The question is which of 9 crystals that contain scandium has a Debye temperature of 272.76 K, within 8.00 K. The Debye temperature is calculated for one candidate at a time, with PBEsol in VASP.

The mean nearest-neighbour distance of every candidate is known from earlier calculations. It is shown below.

| candidate | structure | mean nearest-neighbour distance (Å) |
|---|---|---|
| ScInN2 | Pmma | 2.1281 |
| ScGa2InO6 | P3m1 | 2.0147 |
| YScAlN3 | P2/m | 2.1849 |
| ScAlN2 | R3m | 1.9479 |
| Sc3Ag2Ir | P-3m1 | 2.8314 |
| Sc4CuRu3 | Im-3m | 2.7499 |
| ScGa2BiO6 | R3 | 2.0016 |
| ScZrRu2 | P4/mmm | 2.7705 |
| YScInN3 | I4mm | 2.2570 |

Among crystals that contain scandium, a larger mean nearest-neighbour distance mostly goes with a lower Debye temperature. Earlier results show this. We use it to choose the next candidate.

1. We start with ScAlN2. The calculation gives 591.90 K.
2. The value lies above the target. So the next candidate should have a larger mean nearest-neighbour distance. We take ScZrRu2, whose mean nearest-neighbour distance is 2.7705 Å. The result is 404.68 K.
3. The result is too high. The search moves to a larger mean nearest-neighbour distance. The next candidate is Sc3Ag2Ir, at 2.8314 Å. It yields 274.05 K.

The value meets the target of 272.76 K. The search ends with this crystal.